One by one, 10 films that contain hafnium are calculated with PBEsol in the unnamed plane-wave code, with the goal of finding a density of states near the Fermi level of 0.465 states/eV per atom within 0.020 states/eV per atom.

For each candidate, the table below lists the mean nearest-neighbour distance obtained in earlier calculations.

| candidate | crystal structure | film | mean nearest-neighbour distance (Å) |
|---|---|---|---|
| HfTiSi2Ge2(110) | F222 | 6.4 Å | 2.4949 |
| Hf2TaSi3C6(11-20) | – | 10 Å, Ta at the surface | 1.9255 |
| Hf6Al2CN(110) | C2/m | 9.5 Å | 2.3033 |
| HfSn2(0001) | – | 13 Å, Sn at the surface | 2.9519 |
| HfP(11-20) | P6_3/mmc | 5.4 Å | 2.4740 |
| Hf6C5(110) | C2/m | 14.0 Å | 2.1894 |
| Hf2In5(100) | P4/mbm | 5.1 Å | 3.0185 |
| Hf2CrCN2(11-20) | P3m1 | 9.5 Å | 2.0595 |
| HfTiN(100) | Cmmm | 10.4 Å | 2.1069 |
| HfTi2CN2(110) | I4/mmm | 6.6 Å | 2.0824 |

Earlier results give a useful pointer here: among films that contain hafnium, those with a larger mean nearest-neighbour distance tend, in most cases, to have a higher density of states near the Fermi level as well.

1. The search starts with HfP(11-20), whose density of states near the Fermi level is found to be 0.433 states/eV per atom.
2. As the value is too low, the next candidate should have a larger mean nearest-neighbour distance. For HfTiSi2Ge2(110), with 2.4949 Å, the calculation gives 0.478 states/eV per atom.

Since this result falls within the tolerance, this is the crystal that was sought, found after two runs.